Aim: find the biaxial strain in the (100) plane at which Ba2TaSnO6 (P4/mmm) has a mean nearest-neighbour distance of 2.2422 Å (tolerance 0.0010 Å). Method: PET-OMat-S, run in UPET 0.3.1. The available settings are -1.2, 0, +1.2 and +2.4 %. No runs are possible between or beyond them.

The first calculation, at 0 %, comes out at 2.2336 Å. +1.2 % next, because the value is too low and stretching a crystal usually moves its atoms apart. Result: 2.2380 Å. Drawing a straight line through the last two points puts the target near +2.3 %. The closest setting on offer is +2.4 %. Result: 2.2424 Å. Inside the tolerance, so search finished. Total: three runs.